# Screening crystals of space group Cm by Debye temperature

Here the question is which of 13 crystals of space group Cm reaches a Debye temperature of 289.2 K, within 10.0 K. We answer it by calculating one candidate after another with SevenNet-l3i5 in SevenNet. The following table gives the known mean atomic mass of all candidates.

| candidate | mean atomic mass (u) |
|---|---|
| Zn3CdO4 | 46.57 |
| MgCuO2 | 29.96 |
| ZrHfN2 | 74.43 |
| ZnCd4HgTe3Se3 | 111.28 |
| InB4Sb5 | 76.69 |
| AlGa4SbP4 | 55.15 |
| NbW2C3 | 82.77 |
| Mg4Zn3O7 | 28.95 |
| Na4SiGeO6 | 24.06 |
| CoRu3Mo2 | 92.34 |
| NaLiY2S4 | 42.00 |
| Sc2HfSiO7 | 37.13 |
| AlGa3In2Sb6 | 99.70 |

The choice follows a trend from earlier results for crystals of space group Cm: those with a higher mean atomic mass mostly have a lower Debye temperature.

The search starts with Zn3CdO4, whose Debye temperature comes out at 327.3 K. That is too high, so the next candidate has a higher mean atomic mass: AlGa4SbP4, at 55.15 u. It gives 349.0 K. The calculation for AlGa4SbP4 departs from the target instead of approaching it. Other factors besides the mean atomic mass clearly play a part, and the search proceeds. To bring the result down, the next candidate is ZrHfN2, whose mean atomic mass of 74.43 u is higher. It gives 500.8 K. Against expectation, ZrHfN2 lands further from the target. The mean atomic mass alone does not govern the result, so we keep searching. Since the value is too high, the search moves to ZnCd4HgTe3Se3, whose mean atomic mass is higher at 111.28 u. Its result is 154.6 K. The last two results, joined by a straight line, reach the target at a mean atomic mass of about 96.95 u. Next comes AlGa3In2Sb6, the closest left at 99.70 u, which gives 183.1 K. The value lies below the target, and InB4Sb5, with a lower mean atomic mass of 76.69 u, comes next. The calculation yields 292.9 K. This crystal fits the target of 289.2 K, and the search concludes after six runs in total.